The minimum direct gap of LuAl2BiO6 (Fm-3m) and the pressure that delivers it

Calculations with PBEsol, run in ABINIT 10.8.3, are used to find the pressure that brings the minimum direct gap of LuAl2BiO6 (Fm-3m) to 2.61 eV, allowing 0.01 eV either way. Only certain settings are open to the calculations here, namely 0, 3, 6 and 9 GPa.

The opening run is made at 0 GPa and returns 2.43 eV.

The search began at an extreme setting, and the result came out too low. That leaves settings on one side only. Trying 3 GPa next gives 2.49 eV.

On a straight line through the last two points, the target falls at about 9.0 GPa. The closest setting we can use is 9 GPa, and it yields 2.60 eV.

This falls within the tolerance of the target, and the search ends after three runs.